### Solving for the strain along [11-20] under uniaxial stress at which Ga2Tl2TeSe3 (P3m1) reaches a target transverse strain

The strain along [11-20] under uniaxial stress is varied for Ga2Tl2TeSe3 (P3m1). The aim is a transverse strain of -0.7 %, with a tolerance of 0.1 %. VASP 6.6.1 computes each run with PBE+D3(BJ). The available settings are -2.4, -1.2, +1.2 and +2.4 %. No others can be used.

The first run is at +1.2 %. It gives -0.4 %.

The value so far is too high. We know that a crystal that is stretched in one direction usually shrinks across it. The next setting is therefore +2.4 %. It gives -0.7 %. The result is close enough to -0.7 %. No further run is needed.